# Search over biaxial strain in the (010) plane for the strain normal to the plane of ZrWMo2N4 (P2/m)

At which biaxial strain in the (010) plane does the strain normal to the plane of ZrWMo2N4 (P2/m) reach -1.4 %, within 0.2 %? Calculations with PBE in SIESTA answer this. Values are available at -2, -1, +1 and +2 %. Other settings have no entries.

At -1 %, the first run gives 0.8 %.

The last value was too high. It is known that a crystal that is stretched in a plane usually gets thinner across it. The next run therefore uses +2 %, and the result is -1.5 %.

This matches the target of -1.4 % within the tolerance. The search stops after two runs.

The runs can be interpolated. This puts exactly -1.4 % at about +1.87 %.